The search concerns which of 12 hafnium-doped crystals has a substitution energy of -0.35 eV to within 0.07 eV. Candidates are evaluated one by one using r2SCAN in VASP 6.6.1. The following table lists the candidates together with their distance to the site's neighbours, taken from earlier calculations.

```
candidate  crystal structure                      defect  mean distance to neighbours (Å)
Zr3NbC4                 R-3m  Hf-doped, cell of 32 atoms                            2.307
ScCo3B2               P6/mmm  Hf-doped, cell of 36 atoms                            2.835
TaNb2VN4                Pmm2  Hf-doped, cell of 32 atoms                            2.210
ZrPdAs                 P-62m  Hf-doped, cell of 27 atoms                            2.938
YIr2             cubic Laves  Hf-doped, cell of 24 atoms                            3.117
Ti2Cu                 I4/mmm  Hf-doped, cell of 27 atoms                            2.871
ZrTiO4                  P2/c  Hf-doped, cell of 24 atoms                            2.199
ScAl               CsCl type  Hf-doped, cell of 32 atoms                            2.910
LiBiO3                   R3c  Hf-doped, cell of 40 atoms                            2.077
ScPtSb          half-Heusler  Hf-doped, cell of 48 atoms                            2.693
NbP                   I4_1md  Hf-doped, cell of 36 atoms                            2.582
ZrV2             cubic Laves  Hf-doped, cell of 24 atoms                            3.049
```

Earlier results for hafnium-doped crystals show that a larger distance to the site's neighbours mostly goes with a higher substitution energy, and this trend is used to guide the choice of candidates.

The first candidate, Hf-doped YIr2, yields a substitution energy of 0.68 eV. A smaller distance to the site's neighbours is sought next because the value is too high, and Hf-doped ScAl, with a distance to the site's neighbours of 2.910 Å, gives 0.53 eV. Since this result is too high, a crystal with a smaller distance to the site's neighbours is selected next: Hf-doped ScCo3B2, with 2.835 Å, which gives -0.30 eV. This result is within the tolerance, so this crystal was identified as the one sought.